Search over biaxial strain in the (0001) plane for a prescribed mean nearest-neighbour distance in SiGe2 (P3m1)

Calculations with rev-vdW-DF2 in CP2K were used to find the biaxial strain in the (0001) plane that brings the mean nearest-neighbour distance of SiGe2 (P3m1) to 2.4576 Å within 0.0010 Å. The computed settings are restricted to 0, +1.5, +3 and +4.5 %.

The first run, at 0 %, gives 2.4360 Å.

Because stretching a crystal usually moves its atoms apart and the present value is too low, setting +1.5 % was taken next. It gave 2.4463 Å.

The last two results, connected by a straight line, meet the target at about +3.1 %. At +3 %, the closest available setting, the result is 2.4548 Å.

Moving on in the same direction to +4.5 % gives 2.4577 Å.

This meets the target within the tolerance, so the search terminates.